For CdS (zinc blende) we set out to find the thickness of a film with (110) faces at which its minimum direct gap reaches 2.176 eV, within 0.040 eV, by calculation with HSE06@PBE in GPAW. Structural relaxation had already been carried out with PBE before these values were calculated. Our runs are restricted to 4.2, 8.4, 12.6 and 16.8 Å, which means any answer must come from among these points.

We began at 4.2 Å and obtained 2.964 eV.

After the first run, made at an extreme of the range, came out too high, the direction of the search was fixed, and the following run at 8.4 Å produced 2.490 eV.

Since the previous step moved the right way without reaching the target, the next run was placed further on, at 16.8 Å, giving 2.178 eV.

This brought the search to an end after three runs: the setting 16.8 Å gives 2.178 eV, as close to 2.176 eV as required.